Which of 9 crystals that contain nitrogen has an effective electron mass of 0.28 mₑ, within 0.01 mₑ? The effective electron mass is calculated with BLYP in Quantum ESPRESSO 7.5, one candidate at a time. All structures were first relaxed with PBEsol. Only then were the listed properties calculated, with a different method.

Values of the band gap for all candidates, known from earlier calculations, are given here.

| candidate | structure | band gap (eV) |
|---|---|---|
| Sc3Al2InN6 | P3m1 | 2.18 |
| Si3Ge3N8 | R3 | 3.16 |
| ScInN2 | R-3m | 1.99 |
| Al2GaInN4 | P3m1 | 1.38 |
| ScAl2In3N6 | Cm | 1.32 |
| Al2Ga3InN6 | P3m1 | 1.15 |
| ScGa2In3N6 | Cm | 0.90 |
| ScIn3B2N6 | Cm | 0.61 |
| Y3Al2InN6 | P3m1 | 1.51 |

To choose among the candidates, we use what earlier results for crystals that contain nitrogen show: a larger band gap mostly comes with a larger effective electron mass.

The first candidate is ScInN2, with an effective electron mass of 0.74 mₑ.

The value is too high. A smaller band gap should help, so ScIn3B2N6 (0.61 eV) is next. Its result is 0.22 mₑ.

A linear estimate through the last two results gives a band gap of about 0.77 eV. Next is ScGa2In3N6, with 0.90 eV, the closest among the remaining candidates. The result is 0.14 mₑ.

This is a step in the wrong direction. For ScGa2In3N6 the band gap did not predict the result well, which shows that other factors matter too. The search goes on. Since the result lies below the target, we turn to a crystal with a larger band gap. This is Y3Al2InN6, at 1.51 eV, and it gives 0.28 mₑ.

The search ends with this crystal, after four runs.